Looking among films with (010) faces for one with the wanted net spin moment per atom

The task is to pick out, from 11 films with (010) faces, a crystal whose net spin moment per atom is 0.18 μB within 0.04 μB. Each candidate is calculated in turn with WC, using SIESTA. The crystal structures were relaxed beforehand with a different method, PBE. We already have the density of states near the Fermi level of each candidate from earlier calculations. I have listed them here:

```
candidate      crystal structure                    film  DOS within 0.2 eV of the Fermi level (states/eV per atom)
FeB(010)                       –  7 Å, Fe at the surface                                                       0.96
Fe3Pd(010)                  Cmmm                   8.4 Å                                                       0.79
FeNiB2(010)                 Amm2                   8.7 Å                                                       0.52
VWO4(010)                   Cmmm                   6.9 Å                                                       0.52
TiRuO4(010)                 Cmmm                  13.3 Å                                                       0.59
CoNi3Pd2(010)               Amm2                   5.6 Å                                                       1.50
Mn2Fe3B5(010)                  –  7 Å, Mn at the surface                                                       0.71
Fe3Co2B5(010)                  –  7 Å, Co at the surface                                                       0.84
TiCrO4(010)                 Cmmm                   9.7 Å                                                       0.30
MnCoP(010)                  Pnma                   6.9 Å                                                       0.67
FeCo2Pt3(010)               C2/m                   5.7 Å                                                       1.36
```

Earlier results for films with (010) faces show that those with a higher density of states near the Fermi level mostly have a larger net spin moment per atom, so I used that to guide the choice.

I started with FeCo2Pt3(010), which gave 1.45 μB. The result lies above the target. The next candidate was TiRuO4(010), with a lower density of states near the Fermi level of 0.59 states/eV per atom, and it gave 0.16 μB. That matches the target of 0.18 μB within the tolerance, so this is the crystal I was looking for. It took two runs to find it.